Selecting from crystals that contain indium by formation energy

We searched 11 crystals that contain indium for one with a formation energy of −1.2017 eV/atom, within 0.0500 eV/atom. Each candidate was calculated in turn with PBE in VASP 6.6.1. For each candidate, the mean nearest-neighbour distance is known from earlier calculations, as shown in the following table.

```
candidate   structure  mean nearest-neighbour distance (Å)
Ga2In3As4P       Imm2                                 2.57
TiInH2O4           Pm                                 1.43
GaInSb2          C2/m                                 2.95
In3As2P          P3m1                                 2.63
CaIn2        P6_3/mmc                                 3.07
BaZrIn3Sn3       P4mm                                 3.24
AlInBiP          P3m1                                 2.62
AlIn7As2P6         C2                                 2.54
AlIn5P6          Immm                                 2.66
InCuC2O6          R-3                                 1.49
Zr2InC       P6_3/mmc                                 2.53
```

Earlier results for crystals that contain indium show that those with a larger mean nearest-neighbour distance mostly have a higher formation energy. We used this to guide the choice.

The first candidate is AlInBiP. Its formation energy is −0.0223 eV/atom.

The value is too high. The next candidate, TiInH2O4, has a smaller mean nearest-neighbour distance of 1.43 Å and gives −1.7381 eV/atom.

The value is too low. The next candidate, InCuC2O6, has a larger mean nearest-neighbour distance of 1.49 Å and gives −1.2313 eV/atom.

This crystal meets the target of −1.2017 eV/atom, and the search ends.